**Which of the crystals of space group I4/m has the wanted density**

The task: find, among 13 crystals of space group I4/m, a crystal whose density equals 7.260 g/cm³ to within 0.200 g/cm³. PBE calculations in VASP handle one candidate at a time.

We start from the known mean atomic mass of all candidates:

| candidate | mean atomic mass (u) |
|---|---|
| Sr2TiMoO6 | 42 |
| NbRuPb2O6 | 70 |
| Sr2YSbO6 | 48 |
| ScHf4N5 | 83 |
| Ca2ZrTiO6 | 32 |
| ZnCd4O5 | 60 |
| Sr2NiWO6 | 51 |
| Ba2CaMoO6 | 51 |
| Na4RhO4 | 29 |
| YSc4N5 | 34 |
| Ni4Mo | 66 |
| La2SiPbO6 | 61 |
| Ca2TaSbO6 | 48 |

To choose candidates, we use a trend from earlier results: among crystals of space group I4/m, a higher mean atomic mass mostly comes with a higher density.

We start with Sr2YSbO6, which gives 5.532 g/cm³. Since the value is too low, we choose La2SiPbO6, with a higher mean atomic mass of 61 u, and obtain 7.314 g/cm³. The result satisfies the target 7.260 g/cm³, so the search ends here. It takes two runs.